This search looks for a crystal among 15 crystals of space group R3 whose maximum zone-centre phonon frequency without LO shift comes to 226 cm⁻¹, to within 20 cm⁻¹. Each is calculated in turn with PET-OMat-S in UPET. Earlier calculations supply mean nearest-neighbour distance for all candidates, listed below.

```
candidate   mean nearest-neighbour distance (Å)
Pt3TeO6                                  2.0491
Hf3Nb3SnSb                               2.7976
TiCr3O6                                  1.9943
Co3PdSi4                                 2.3445
Ru4SiPb3                                 2.5262
Co3MoSi3Ge                               2.3424
Cd2GeSnO6                                2.0153
AlGa5Sb6                                 2.6894
PtIr3Sn4                                 2.7275
Sc2FeRuO6                                2.0385
ScTi2BiO6                                2.0521
V2IrRuO6                                 2.0384
YCr2BiO6                                 2.1051
TiFe2RuO6                                1.9736
ScTiBi2O6                                2.0857
```

For crystals of space group R3, a larger mean nearest-neighbour distance has mostly gone with a lower maximum zone-centre phonon frequency without LO shift in earlier results. That trend steers the selection. Starting point Cd2GeSnO6, result 667 cm⁻¹. This is too high, so a crystal with a larger mean nearest-neighbour distance comes next: Hf3Nb3SnSb, whose mean nearest-neighbour distance is 2.7976 Å. It gives 217 cm⁻¹. The result is close enough to 226 cm⁻¹, so this crystal is the one. Search finished.